### Finding the share of Li replaced by Na that gives Li2O (antifluorite) a target maximum zone-centre vibration frequency

For Li2O (antifluorite), I need the share of Li replaced by Na that brings the maximum zone-centre vibration frequency to 737.95 cm⁻¹, within 20.00 cm⁻¹. The runs use PBEsol in Quantum ESPRESSO. My choice is limited to 0, 25, 50, 87.5 and 100 %.

First run, at 87.5 %: 378.25 cm⁻¹. Below the target. To find the direction, I add a run at 50 %. It gives 467.09 cm⁻¹.

The last step went the right way, only not far enough. At 25 % the result is 574.81 cm⁻¹. Right way, too small a step. I try 0 %, which gives 729.32 cm⁻¹. That meets the target of 737.95 cm⁻¹, and I end the search.